From 12 crystals of space group R-3m, find one with a Fermi velocity of 6.49 ×10⁵ m/s, to within 0.20 ×10⁵ m/s. Candidates are calculated singly with PBEsol in GPAW. All structures come from an earlier relaxation with PBE, a different method.

The table gives the known mean atomic mass of the candidates:

```
candidate	mean atomic mass (u)
CrPtO2	69.77
Zr2CN	52.12
AgPt	151.48
HgAsSe2	108.36
TiMoC2	41.96
Co2SO	41.48
HfNbC2	73.85
HgPSe2	97.38
HfVGe2	93.67
TiCu	55.71
Cd2AsBr	94.91
TiWC2	63.93
```

To choose the next candidate, use the trend seen earlier for crystals of space group R-3m: those with a higher mean atomic mass mostly have a higher Fermi velocity.

First comes CrPtO2. Its Fermi velocity is 5.87 ×10⁵ m/s. Since the value is too low, the search moves to a higher mean atomic mass. The choice is HfNbC2 (73.85 u), which gives 6.28 ×10⁵ m/s. The result lies below the target, so Cd2AsBr, whose mean atomic mass is higher at 94.91 u, is tried. It gives 5.82 ×10⁵ m/s. With Cd2AsBr, the result moved away from the target, which the rule of thumb did not predict. Mean atomic mass is not everything, and the search continues. To bring the value up, HgAsSe2 is taken next, since its mean atomic mass is higher (108.36 u). The result is 7.05 ×10⁵ m/s. A straight line through the last two results puts the target at a mean atomic mass of about 102.24 u. Of the crystals left, HgPSe2 comes nearest (97.38 u) and gives 6.57 ×10⁵ m/s. Here the crystal meets the target of 6.49 ×10⁵ m/s, and no further candidates need checking.